We seek the number of layers at which the band gap of MoS2 (P6_3/mmc) comes to 0.86 eV, within 0.04 eV. Each run is a calculation with LDA (VWN) in FLEUR. A separate relaxation with PBE+D3(BJ) supplied the crystal structures. Runs are possible at 1, 2, 3 and 4 layers and at no other setting.

At 1 layer, the calculation yields 1.78 eV. With the first run at the edge of the range and its value too high, one side of the range is closed. The next run is at 2 layers. Its value is 1.14 eV. The last step went the right way but not far enough. The next run, further on at 3 layers, gives 0.95 eV. The value moved toward the target without reaching it. We therefore go on to 4 layers, which yields 0.85 eV. This meets the target of 0.86 eV within the tolerance. The search stops after four runs.